### Searching among single layers for a given ionisation energy

We have 10 single layers and want one with an ionisation energy of 5.27 eV, allowing 0.05 eV. Calculations with PBEsol in Quantum ESPRESSO are made for one candidate at a time.

The band gap of each candidate is known from earlier calculations and is listed below.

```
candidate	band gap (eV)
Zr3PtSe8	0.2
Sc2Te2Se	0.5
P2Te2Se	0.6
GeSiO3	4.3
TaReS4	1.4
TiSnO3	2.2
Bi3SbTe6	0.8
Zr3TiSe4S4	0.1
IrMoSe4	0.2
TiCdBr5Cl	1.5
```

Among single layers, a larger band gap has mostly gone together with a higher ionisation energy in earlier results, and this guides our choice.

1. The search opens with IrMoSe4. Its ionisation energy is 4.61 eV.
2. This is too low, so we turn to a crystal with a larger band gap: TaReS4, whose band gap is 1.4 eV. It gives 5.74 eV.
3. By a straight-line estimate, we want a band gap of about 0.9 eV. The remaining candidate closest to this is Bi3SbTe6, at 0.8 eV, and it gives 5.27 eV.

This value is within the tolerance, so this crystal is the one we wanted.